In this exercise we search among 14 crystals that contain carbon for one whose shear modulus is 146.3 GPa within 5.0 GPa. Each candidate is calculated in turn with SevenNet-l3i5 in SevenNet 0.13.0. From earlier calculations we have the formation energy for each candidate. These values are shown below.

| candidate | structure | formation energy (eV/atom) |
|---|---|---|
| Zr2Hf4C3N3 | Pm | −1.4227 |
| Ga2CO | P3m1 | −0.4885 |
| Nb2GeC | P3m1 | 0.0190 |
| Ta2NbC3 | C2/m | −0.5977 |
| Cr8BC3 | P422 | −0.2016 |
| Ta2GeC | P3m1 | 0.0372 |
| MgTaInC | P-6m2 | −0.1841 |
| Ta3Al3C5 | P6_3/mmc | −0.3598 |
| LaDyNi2C4 | Amm2 | −0.3761 |
| Ti2VCN2 | I4mm | −1.2574 |
| NbVSi3C5 | P3m1 | −0.0461 |
| Ti2NbCN2 | Immm | −1.2814 |
| Hf2VC3 | P-3m1 | −0.7712 |
| Hf3Nb3Al6C10 | P-3m1 | −0.5004 |

For crystals that contain carbon, earlier results indicate that formation energy and shear modulus mostly run against each other. A higher formation energy tends to mean a smaller value of shear modulus, and we let this steer the search.

We start with Ga2CO, for which the calculation gives 53.5 GPa. That falls short, so we pick a candidate with a lower formation energy, namely Ti2NbCN2 (−1.2814 eV/atom), which yields 151.2 GPa. We have therefore found the crystal we were looking for, after two runs in total.